Search for GeSb2Te3Se (single layer): at what biaxial strain in its plane is the mean nearest-neighbour distance equal to 2.899 Å, within 0.002 Å? Each run is a PBEsol calculation in VASP 6.6.1. Runs are available only at 0, +1, +2 and +4 %.

The first run is at +4 %. It gives 2.937 Å. Current value: too high. It is known that stretching a crystal usually moves its atoms apart. That points to +1 %, which gives 2.908 Å.

By a straight line through the last two results, the target lies near +0.1 %. So the next run is at 0 %. It gives 2.899 Å. This is within the tolerance. The search ends.

The runs above are collected in the following table, oldest first.

| strain (%) | mean nearest-neighbour distance (Å) |
|---|---|
| 4 | 2.937 |
| 1 | 2.908 |
| 0 | 2.899 |